# Which value of the pressure gives Li6SeC (P-6m2) the wanted volume per atom

At which pressure does the volume per atom of Li6SeC (P-6m2) come to 12.5 Å³, within 0.2 Å³? We answered this with r2SCAN calculations in VASP 6.6.1. Only 0, 3, 6 and 9 GPa are available as settings for the runs.

The first run, at 0 GPa, gives 13.1 Å³. The current result is too high. Because pressure lowers the volume per atom, the search moved to 6 GPa, which gave 11.6 Å³. A straight line through the last two runs reaches the target at about 2.4 GPa. The nearest available setting is 3 GPa, which gives 12.2 Å³. No available setting reaches 12.5 Å³ within the tolerance. The two neighbouring settings 0 GPa and 3 GPa give results on either side of it. Of these, 3 GPa is closer, with 12.2 Å³. Linear interpolation places the target at about 2.0 GPa.